Which of 13 crystals of space group P-4m2 has an elastic constant C11 of 92.39 GPa, within 10.00 GPa? To answer this, the elastic constant C11 is calculated for one candidate at a time with MACE-MPA-0 in MACE.

Earlier calculations give the mean nearest-neighbour distance of each candidate, as listed below.

```
candidate    mean nearest-neighbour distance (Å)
Zn2SeO                                    2.2028
CrFe2Co2Ni7                               2.4969
MgZnS2                                    2.3958
MgZnCd2O4                                 2.0642
LiTlSnSb2                                 3.0044
In2SbAs                                   2.7574
HfNbO4                                    2.0587
TlCuSe2                                   2.5196
HfNbSe4                                   2.6773
Mg2Co3Ni3C2                               2.0438
HfNbS4                                    2.5351
Mn2Co3Pt3                                 2.6215
Si3Ge4Pb                                  2.4632
```

Guided by earlier results for crystals of space group P-4m2, in which a larger mean nearest-neighbour distance mostly came with a lower elastic constant C11, the search picks its candidates accordingly.

1. Calculation begins with Zn2SeO, which gives 135.41 GPa.
2. The value is above the target. Moving to a larger mean nearest-neighbour distance, the search turns to MgZnS2 (2.3958 Å), which gives 107.10 GPa.
3. A straight line through the last two results places the target at a mean nearest-neighbour distance of about 2.4961 Å. Of the remaining candidates, CrFe2Co2Ni7 comes closest (2.4969 Å), and it gives 304.04 GPa.
4. With CrFe2Co2Ni7, the value moves away from the target despite the rule of thumb, so the mean nearest-neighbour distance cannot be all that counts. The search proceeds. Since the result exceeds the target, the next candidate is LiTlSnSb2, with a larger mean nearest-neighbour distance of 3.0044 Å. Its result is 24.75 GPa.
5. Because the last result is too low, In2SbAs is chosen next for its smaller mean nearest-neighbour distance, 2.7574 Å. It yields 75.84 GPa.
6. A linear estimate puts the target at a mean nearest-neighbour distance of about 2.6774 Å. Of the remaining crystals, HfNbSe4 is nearest, at 2.6773 Å, and it yields 90.40 GPa.

Since its value falls within the tolerance, this crystal is the one sought.